The question is which strain along [001] under uniaxial stress gives MnFe2Ni3 (Pmma) a transverse strain of 0.40 %, to within 0.05 %, and it is answered by MEAM calculations in LAMMPS 22 Jul 2025. Here the available settings are -1.5, -0.75, +0.75 and +1.5 %, and results exist for no others.

A first calculation at +1.5 % yields -0.49 %. The result up to now is too low. It is known that a crystal that is stretched in one direction usually shrinks across it, so the setting should be changed in that sense, and we therefore try -0.75 %, obtaining 0.25 %. A straight line through the last two runs reaches the target at about -1.21 %. The nearest available setting is -1.5 %, which gives 0.52 %. Since no further setting lies between -1.5 % and -0.75 %, and neither of their results is within the tolerance of the target, no setting satisfies the condition. The closest is -1.5 %, which gives 0.52 %. Linear interpolation between the two results suggests that 0.40 % would be met at about -1.17 %.